The aim is to find, among 12 crystals that contain indium, one with a formation energy of -0.94 eV/atom within 0.04 eV/atom. Candidates are calculated one after the other with PBEsol in the unnamed code. The mean atomic mass of each candidate is already known and is listed below.

| candidate | mean atomic mass (u) |
|---|---|
| Sc2AlIn2N5 (R-3m) | 41.66 |
| InNi2Cu (I4/mmm) | 73.94 |
| In2CuIr (P4/mmm) | 121.35 |
| In3Ag2 (P-3m1) | 112.04 |
| Ga2In4Sb5As (P3m1) | 106.87 |
| Sc2AlIn2N5 (Cm) | 41.66 |
| In2AuBiSe2 (I-4m2) | 132.26 |
| InSbAsN (P3m1) | 81.38 |
| Ga2In4As3P3 (Cm) | 76.37 |
| AlInSbAs (P3m1) | 84.62 |
| ScGa2InS6 (Imm2) | 49.16 |
| GaInAu2O4 (C2/m) | 80.31 |

The choice is guided by earlier results for crystals that contain indium, in which a higher mean atomic mass mostly coincides with a higher formation energy.

We start with In2CuIr, which gives 0.04 eV/atom. Being above the target, this calls for a lower mean atomic mass. ScGa2InS6, at 49.16 u, gives -0.86 eV/atom. The result exceeds the target. The next candidate therefore has a lower mean atomic mass: Sc2AlIn2N5 (R-3m) (41.66 u), which gives -0.95 eV/atom. The target of -0.94 eV/atom is met by Sc2AlIn2N5 (R-3m), with -0.95 eV/atom. The search took three runs.